The question is this. At which thickness of a film with (001) faces does the mean nearest-neighbour distance of MoGe2 (Pnma) reach 2.5219 Å, within 0.0020 Å? Calculations with PBEsol in GPAW will answer it. Runs are possible at 4.3, 8.5, 12.8 and 17.1 Å, and at no other setting.

At 12.8 Å, the starting point, the value is 2.5715 Å. The value is above the target. The direction to move is not yet known, so we try 17.1 Å. The result is 2.5730 Å. The result moved further from the target. The next setting, 8.5 Å, lies on the other side. There the value is 2.5676 Å. Progress was made, but not enough. Moving further, to 4.3 Å, we obtain 2.5232 Å. This is within the tolerance. No further run is needed.